**Finding the biaxial strain in the (001) plane that gives Ni2Pd2Si3Ge (Pm) a chosen volume per atom**

The task is to find the biaxial strain in the (001) plane at which Ni2Pd2Si3Ge (Pm) has a volume per atom of 13.479 Å³, to within 0.010 Å³. The calculations use PBEsol in VASP 6.6.1. Only the following settings are available for runs: -0.75, 0, +0.75 and +1.5 %.

The run at 0 % comes first and gives 13.556 Å³. Our current result is too high. We know that stretching a crystal usually gives it more volume, and this tells us to move to -0.75 %. There the value is 13.473 Å³. That is within the tolerance, and the search is complete.